Finding the thickness of a film with (110) faces that gives CaC2 (I4/mmm) a chosen band gap

Using r2SCAN in GPAW 26.7.0, we look for the thickness of a film with (110) faces that brings the band gap of CaC2 (I4/mmm) to 1.92 eV, with a tolerance of 0.01 eV. The available settings are limited to 8.1, 10.8, 13.5 and 16.2 Å.

The first run, at 16.2 Å, gives 1.76 eV. The value from the first run, made at one end of the range of settings, is too low. The remaining candidates all lie on one side of it. Taking 10.8 Å next, we get 1.83 eV.

The step was in the right direction, so we keep going and run at 8.1 Å. The result is 1.92 eV. The result is close enough to the target, so we are done after three runs.